The biaxial strain in the (0001) plane at which the maximum zone-centre phonon frequency without LO shift of RhMo (R-3m) reaches 169.80 cm⁻¹, within 0.80 cm⁻¹, was sought by calculations at the PBE level with SIESTA. Only the settings -1, 0, +1 and +2 % can be used for the runs.

Initially, 0 % was used, and 182.27 cm⁻¹ was obtained. The first value lies above the target. To establish which way to proceed, a second run was carried out at +2 %. The result was 170.30 cm⁻¹. The tolerance is met, and the search is concluded with two runs in total.